Using LDA in VASP, the minimum direct gap of 16 crystals of three elements is calculated one candidate at a time until one lies within 0.1 eV of 2.4 eV.

For each candidate, the formation energy from earlier calculations is given in the table.

```
candidate             formation energy (eV/atom)
AlGaO3 (R3c)                               -2.87
KHF2 (I4/mcm)                              -2.53
LiLaI4 (Pmc2_1)                            -1.71
CuSbI4 (P2/m)                              -0.53
LiBiO3 (R-3c)                              -1.54
TaSbO5 (Pm)                                -2.39
HfTiO4 (P-4m2)                             -3.63
WSeS (P6_3mc)                              -0.80
TiGeC2 (P6_3mc)                             0.23
Si4GeC5 (I-4m2)                            -0.12
HfSiC2 (P3m1)                              -0.05
NaTaO2 (P6_3/mmc)                          -2.61
YNiSb (half-Heusler)                       -0.99
Zr3GeO8 (Pmm2)                             -3.32
La2I3Br3 (Amm2)                            -2.13
Ga4InN5 (R3m)                              -0.63
```

The choice is guided by earlier results for crystals of three elements, in which a higher formation energy mostly coincides with a smaller minimum direct gap. Starting with NaTaO2, the result is 1.5 eV. This lies below the target. With its lower formation energy of -3.32 eV/atom, Zr3GeO8 is calculated next and gives 2.2 eV. From a straight line through the two latest results, the target corresponds to a formation energy of roughly -3.52 eV/atom. Among the remaining crystals, HfTiO4 (-3.63 eV/atom) is closest. Its result is 2.4 eV. The crystal matches the target value 2.4 eV within the tolerance, which ends the search.